Among 12 crystals that contain gallium, one with a maximum zone-centre phonon frequency without LO shift of 806.7 cm⁻¹, within 20.0 cm⁻¹, is sought. Candidates are calculated one at a time with PBEsol in Quantum ESPRESSO.

Earlier calculations give the volume per atom of each candidate, as listed below.

| candidate | structure | volume per atom (Å³) |
|---|---|---|
| GaIn2N3 | P-3m1 | 11.458 |
| AlGa2N3 | P6_3mc | 11.087 |
| GaSb3As3P | R3m | 30.133 |
| MgTiGaIr | F-43m | 14.722 |
| ZrGaAu | half-Heusler | 20.098 |
| Y2ScGaN4 | C2/m | 12.522 |
| GaBN2 | P3m1 | 8.566 |
| GaIr | CsCl type | 13.742 |
| Ga2InSb3 | I-4m2 | 30.431 |
| Ga2InSbAs2 | I-4m2 | 26.411 |
| LiGaPb2O6 | P-31m | 11.784 |
| Ga2IrRu | Heusler | 13.469 |

Earlier results for crystals that contain gallium show that those with a larger volume per atom mostly have a lower maximum zone-centre phonon frequency without LO shift, and this guides the choice.

The first candidate is GaBN2, and its maximum zone-centre phonon frequency without LO shift comes out as 1050.3 cm⁻¹. That is too high, so a crystal with a larger volume per atom comes next: MgTiGaIr, with 14.722 Å³. It gives 341.0 cm⁻¹. A straight line through the last two results puts the target at a volume per atom of about 10.680 Å³. Of those left, AlGa2N3 comes nearest (11.087 Å³), and it gives 803.5 cm⁻¹. Its result matches the target of 806.7 cm⁻¹ within the tolerance, and the search stops after three runs.